### Choosing the biaxial strain in the (110) plane for a wanted mean nearest-neighbour distance of Ga2Pt (antifluorite)

Target: a mean nearest-neighbour distance of 2.536 Å for Ga2Pt (antifluorite), within 0.002 Å. The biaxial strain in the (110) plane is varied in PBEsol runs with Quantum ESPRESSO 7.5. We can run at -3, -2, -1 and 0 % only.

The first run, at 0 %, gives 2.563 Å. The current result is too high. This points to -1 %, because stretching a crystal usually moves its atoms apart, and the run at -1 % gives 2.549 Å.

A straight line through the last two runs reaches the target at about -1.9 %. The nearest available setting, -2 %, gives 2.537 Å. The target, 2.536 Å, is reached within tolerance, so the search ends here after three runs.

All runs described above, in the order they were made:

```
strain (%),mean nearest-neighbour distance (Å)
0,2.563
-1,2.549
-2,2.537
```